Which share of Al replaced by Ga gives LiAlO2 (R-3m) a band gap of 5.283 eV? We accept results within 0.100 eV. The calculations use VASP with AK13. The crystal structures were relaxed beforehand with PBEsol. Only a fixed set of settings can be used. These are 0, 33.3, 66.7 and 100 %.

Our first calculation is at 0 %. It yields 8.213 eV. The first run already sat at an end of the range and came out too high. So the search can only move in one direction. We try 33.3 % next. It gives 6.556 eV. The linear estimate from the last two runs is about 59 %. The closest setting we can use is 66.7 %. There the result is 5.784 eV. We draw a straight line through the last two results. It meets the target near 88 %. We run at 100 %, the closest setting, and get 5.280 eV. The value matches 5.283 eV within the tolerance, and no further run is needed.